### Determination of the biaxial strain in the (0001) plane at which AlBSb2 (R3m) attains a specified density

A value of the biaxial strain in the (0001) plane is sought for which AlBSb2 (R3m) has a density of 4.75 g/cm³, within 0.01 g/cm³. The density is calculated with r2SCAN using VASP. No settings other than 0, +0.75, +1.5 and +2.25 % are available for runs.

The search is begun at 0 %, where 4.90 g/cm³ is found. Because stretching a crystal usually lowers its density, a value that is too high indicates on which side the search should continue. Accordingly, +0.75 % is tried next, and 4.84 g/cm³ is obtained. The direction is correct, but a larger step is needed. At +1.5 %, a value of 4.78 g/cm³ is found. The result moved toward the target without reaching it. Continuing to +2.25 % gives 4.73 g/cm³. Although the target of 4.75 g/cm³ lies between the results for the adjacent settings +1.5 % and +2.25 %, both results are outside the tolerance, and the search is closed without a match. The closest value, 4.73 g/cm³, is obtained at +2.25 %. Interpolating linearly between the two results gives about +1.95 % for the target.

The following table lists every run mentioned in the preceding text, in the sequence in which the runs were made.

\begin{tabular}{lr}
\hline
strain (\%) & density (g/cm³) \\
\hline
0 & 4.90 \\
0.75 & 4.84 \\
1.5 & 4.78 \\
2.25 & 4.73 \\
\hline
\end{tabular}